**Finding a target defect formation energy among point defects in crystals that contain calcium**

We look for a crystal with a defect formation energy of 1.2 eV, allowing 0.3 eV, among 16 point defects in crystals that contain calcium. One candidate at a time is calculated with PBE in GPAW. For each candidate, the outward shift of the neighbours is already known from previous calculations:

| candidate | crystal structure | defect | mean outward shift of neighbours (Å) |
|---|---|---|---|
| Ca4Al6O13 | I-43m | O vacancy (4-fold site), cell of 45 atoms | 0.13 |
| CaSi2 | R-3m | Si vacancy (site 2 of 2), cell of 23 atoms | 0.06 |
| CaMgC4 | Cm | C vacancy (site 4 of 4), cell of 23 atoms | -0.81 |
| K2CaC2O6 | R-3m | K vacancy, cell of 32 atoms | 0.11 |
| CaClF | – | F vacancy (site 1 of 3), sheet, cell of 35 atoms | 0.08 |
| CaWO4 | I4_1/a | Ca vacancy, cell of 23 atoms | 0.12 |
| CaAgP | P-62m | P vacancy (next to 6 Ag and 3 Ca), cell of 26 atoms | -0.07 |
| KCaCO3F | P-6m2 | K vacancy, cell of 27 atoms | 0.13 |
| CaZn2BiAs | P3m1 | Zn vacancy (4-fold site), cell of 29 atoms | -0.24 |
| SrCaBr4 | R-3m | Ca vacancy, cell of 23 atoms | 0.13 |
| Ca3PI3 | Pm-3m | P vacancy, cell of 27 atoms | 0.29 |
| CaZn2Si2 | Imm2 | Si vacancy (4-fold site), cell of 24 atoms | 0.01 |
| CaRu2Ge2 | I4/mmm | Ca-on-Ru antisite, cell of 25 atoms | 0.25 |
| CaCdH4O4 | – | H vacancy (site 1 of 2), sheet, cell of 19 atoms | 0.08 |
| CaGa2 | P6_3/mmc | Ca vacancy, cell of 23 atoms | -0.08 |
| CaGaGeH | P3m1 | H vacancy, cell of 35 atoms | -0.20 |

Earlier data on point defects in crystals that contain calcium show a tendency that helps here. Those with a larger outward shift of the neighbours mostly also have a higher defect formation energy, and the next candidate is chosen accordingly.

The first calculation, for the F vacancy in CaClF, gives a defect formation energy of 6.2 eV.

The value is too high. A smaller outward shift of the neighbours should help, so the Zn vacancy in CaZn2BiAs (-0.24 Å) is next. Its result is 0.3 eV.

The last two points, on a straight line, reach the target at an outward shift of the neighbours near -0.19 Å. The nearest candidate still untried is the H vacancy in CaGaGeH (-0.20 Å), which gives 0.3 eV.

Because this is too low, we try the Ca vacancy in CaGa2, which has a larger outward shift of the neighbours (-0.08 Å), and obtain 0.5 eV.

The value is too low. A larger outward shift of the neighbours should help, so the P vacancy in CaAgP (-0.07 Å) is next. Its result is 2.0 eV.

The search stops here without a result. Applied to the results so far, the rule used in this search narrows the outward shift of the neighbours of the wanted crystal to the interval from -0.08 Å to -0.07 Å. No untried candidate lies in that interval. The closest computed value is 0.5 eV, which is that of the Ca vacancy in CaGa2.